Finding the biaxial strain in the (0001) plane that gives Na2TaNbO6 (R3) a chosen minimum direct gap

Our goal: tune the biaxial strain in the (0001) plane until the minimum direct gap of Na2TaNbO6 (R3) comes to 2.979 eV, to within 0.010 eV. Each run is an rSCAN calculation done in Quantum ESPRESSO. The crystal structures were relaxed beforehand with r2SCAN, and these calculations start from those structures. Keep in mind that runs are possible only at -1, 0, +1 and +2 %, and at no other setting.

We begin at 0 %, which gives 3.139 eV.

The result is too high, and we need a second point to know which way to move. At +2 % we get 2.982 eV.

This is close enough to 2.979 eV, and we can stop after two runs.